Tuning the volume per atom of CsCrP2Se7 (C2) through the strain along [100] under uniaxial stress

At which strain along [100] under uniaxial stress does the volume per atom of CsCrP2Se7 (C2) come to 31.34 Å³, within 0.01 Å³? This is determined here by calculations with MACE-MPA-0, carried out in MACE. Runs can be performed at -0.5, 0, +0.5 and +1 %, and at no settings in between.

The first run, at 0 %, gives 31.29 Å³. At this point the result is too low. It is known that stretching a crystal usually gives it more volume. This points the search toward +1 %, where the value is 31.38 Å³. According to a straight line through the previous two runs, the target lies at about +0.56 %. At +0.5 %, the setting closest to this, the calculation gives 31.34 Å³. The value is close enough to the target, and the search ends after three runs.